Search for the pressure at which InAlSb2 (R3m) reaches a set density

The question is at which pressure the density of InAlSb2 (R3m) reaches 4.906 g/cm³, within 0.010 g/cm³. I answer it with PBE calculations in CP2K. My calculations are restricted to the settings 0, 0.5, 1, 1.5 and 2 GPa, so I cannot evaluate any value in between.

The first run, at 0 GPa, gives 4.774 g/cm³. The last run left the value too low. Given that pressure raises the density, the next setting should be 1 GPa. With it I get 4.883 g/cm³. I continue further in the same direction, to 2 GPa. The result is 4.984 g/cm³. With the target between the values at 1 GPa and 2 GPa, the next run is at 1.5 GPa. It yields 4.934 g/cm³. No available setting meets the tolerance. The target of 4.906 g/cm³ lies between the results for 1 GPa and 1.5 GPa, which are neighbouring settings, but neither result is close enough. The closer of the two is 1 GPa, at 4.883 g/cm³. A straight line between the two results reaches 4.906 g/cm³ at about 1.23 GPa.

The table below lists all runs described above, in the order in which I made them.

```
pressure (GPa)	density (g/cm³)
0	4.774
1	4.883
2	4.984
1.5	4.934
```